Task: pick out, from 11 crystals that contain magnesium, one with an elastic constant C44 of 115 GPa (within 3 GPa). The elastic constant C44 comes from SevenNet-l3i5 runs in SevenNet, one crystal per run.

Each candidate's formation energy is already known from earlier work. Here they are.

```
candidate           formation energy (eV/atom)
MgZn4Cd3O8 (R-3m)                       −1.314
Mg4AsI5 (P-62m)                         −0.921
Mg3ZnSe4 (Pm-3m)                        −1.013
Mg2ZnGeO4 (P4mm)                        −1.824
MgBi2O6 (P4_2/mnm)                      −1.239
MgSnBi2 (R3m)                            0.019
MgCd5Se3S3 (P3m1)                       −0.743
MgIn4CdO8 (F-43m)                       −1.664
Mg2HfGeO6 (R3)                          −2.621
MgO (rock salt)                         −2.698
Mg5ZnSe6 (R3)                           −1.153
```

Earlier results for crystals that contain magnesium show a pattern. Those with a higher formation energy mostly have a lower elastic constant C44. This guides our choice. The first candidate is MgBi2O6. Its elastic constant C44 comes out at 50 GPa. A lower formation energy should bring the value up. So we try MgO, at −2.698 eV/atom. The result is 116 GPa. This crystal meets the target of 115 GPa. The search is complete.